## Searching crystals that contain oxygen for a target band gap

Among 9 crystals that contain oxygen, one with a band gap of 3.009 eV (tolerance 0.100 eV) is wanted. Candidates are calculated singly with AM05 in Quantum ESPRESSO. All calculations start from structures relaxed with r2SCAN.

The mean atomic mass of each candidate is already known:

| candidate | structure | mean atomic mass (u) |
|---|---|---|
| NaSbO3 | R-3 | 39 |
| GaAgO2 | R-3m | 52 |
| ZrAl2PbO6 | I-42m | 45 |
| LaTaSiGeO8 | I-4m2 | 46 |
| Hf2NbVO8 | I-4 | 52 |
| BaO2 | Pa-3 | 56 |
| Ba2VInO6 | P4/mmm | 54 |
| La2ScAlO6 | Fm-3m | 45 |
| BaSrZr2O6 | Imm2 | 50 |

In earlier results for crystals that contain oxygen, the band gap is mostly smaller where the mean atomic mass is higher. The search relies on this within these crystals.

The first candidate is ZrAl2PbO6, with a band gap of 1.902 eV.

Since the value is too low, we choose NaSbO3, whose mean atomic mass is lower at 39 u. The result is 2.976 eV.

The search therefore ends here, with this crystal as the one sought.